This search looks for a crystal among 9 crystals that contain zinc whose formation energy comes to -0.217 eV/atom, to within 0.050 eV/atom. Each is calculated in turn with PBEsol in the unnamed code. Mean nearest-neighbour distance of the candidates, from earlier calculations:

\begin{tabular}{lrr}
\hline
candidate & structure & mean nearest-neighbour distance (Å) \\
\hline
Zn2AsF & R3m & 2.224 \\
InGaZnO4 & R3m & 1.983 \\
MgZnTeSe & Cc & 2.530 \\
ZnCdNi4O8 & F-43m & 1.952 \\
Zn4Cd8Te4Se5S3 & P1 & 2.516 \\
LiZnGe & P6\_3mc & 2.575 \\
Mg2ZnHgS4 & I-42m & 2.382 \\
ZnNi2O4 & spinel & 1.937 \\
CaZnO2 & P3m1 & 2.036 \\
\hline
\end{tabular}

Earlier results on crystals that contain zinc show a trend: where mean nearest-neighbour distance is larger, formation energy is mostly higher. Candidates are chosen with this in mind. Run 1, Zn2AsF: -0.652 eV/atom. Result too low. Next candidate Mg2ZnHgS4, mean nearest-neighbour distance 2.382 Å, larger than before. Result -0.963 eV/atom. Mg2ZnHgS4 goes the wrong way. Mean nearest-neighbour distance alone does not decide the outcome. Result too low. Next candidate LiZnGe, mean nearest-neighbour distance 2.575 Å, larger than before. Result -0.206 eV/atom. Match found after three runs: this is the crystal that was sought.